Sequential LDA calculations in GPAW are used to identify, among 9 sheets that contain selenium, a crystal with an effective electron mass of 0.17 mₑ within 0.01 mₑ. Geometries were taken from a preceding r2SCAN+D3(BJ) relaxation.

Previously calculated minimum direct gaps for all candidates are as follows.

| candidate | form | minimum direct gap (eV) |
|---|---|---|
| BiSb5Te7Se2 | single layer | 0.916 |
| GaInSe2 | single layer | 1.520 |
| HfPtSe2S2 | single layer | 0.883 |
| GaSe | 2 layers | 1.455 |
| WSeS | 4 layers | 1.668 |
| BiSb3Te5Se | single layer | 0.931 |
| WMoSe4 | single layer | 1.479 |
| Bi3SbTe3Se3 | 2 layers | 0.496 |
| Hf3SeS5 | 2 layers | 1.444 |

Candidates are ordered using a trend found earlier for sheets that contain selenium, in which a larger minimum direct gap mostly goes with a larger effective electron mass.

The first candidate, BiSb3Te5Se, gives an effective electron mass of 0.10 mₑ.

The last value lies below the target. Moving to a larger minimum direct gap, GaSe (1.455 eV) is calculated, and 0.13 mₑ is obtained.

The result is too low. Next is a crystal with a larger minimum direct gap: GaInSe2, with 1.520 eV. It gives 0.15 mₑ.

The value falls short of the target. WSeS, whose minimum direct gap is larger at 1.668 eV, is calculated next. It gives 0.56 mₑ.

Over four runs, the search yields no match. A minimum direct gap between 1.520 eV and 1.668 eV is indicated for the sought crystal by the data obtained and by the search rule. Among the untried candidates, none lies within these bounds. GaInSe2 gives the closest result, 0.15 mₑ.